Our aim is to find the biaxial strain in the (0001) plane at which GaAlN2 (P3m1) has a band gap of 2.738 eV, within 0.004 eV. To this end we carry out a series of LDA calculations in SIESTA. Before these calculations were made, the crystal structures had been relaxed with a different method, PBE. The calculations, however, can be carried out only at -3.6, -2.4, -1.2 and 0 %, so any answer has to come from among these settings.

We begin at 0 %, where the calculation yields 2.683 eV.

A value that is too low at an end of the range tells us which way to go, since settings exist on one side only. The next step is -1.2 %, and this run gives 2.739 eV.

The result therefore lies close enough to the target of 2.738 eV, and we stop after two runs.

If we interpolate between the runs, the value of exactly 2.738 eV corresponds to about -1.18 %.